The task is to find which of 10 crystals of three elements has a bulk modulus of 19.65 GPa, within 4.00 GPa. The bulk modulus is calculated for one candidate at a time with r2SCAN in VASP.

The table below lists the volume per atom of each candidate, taken from earlier calculations.

```
candidate                  volume per atom (Å³)
Sc3InB (Pm-3m)                            20.60
Ga4SbAs3 (Pmm2)                           24.19
K4SeS (P4/mmm)                            35.80
VInO4 (Cmcm)                              13.61
AlIn3N4 (Pm)                              14.18
V2Cd2O7 (C2/m)                            14.18
SnSO (Imma)                               18.58
Ca3GeO (Pm-3m)                            20.98
MgVS2 (C2/m)                              16.85
NbPbO3 (cubic perovskite)                 13.37
```

Earlier results for crystals of three elements show that those with a larger volume per atom mostly have a lower bulk modulus. This guides the choice of candidates.

Ca3GeO is calculated first. Its bulk modulus is 64.46 GPa. This is above the target, so a crystal with a larger volume per atom is taken next: Ga4SbAs3, with a volume per atom of 24.19 Å³. It gives 67.39 GPa. Contrary to expectation from the volume per atom, the result for Ga4SbAs3 is further from the target. The search proceeds with the remaining candidates. Since the value exceeds the target, the search moves to a larger volume per atom and takes K4SeS (35.80 Å³). Its result is 18.96 GPa. The calculation for K4SeS yields 18.96 GPa and thereby meets the target, after three runs.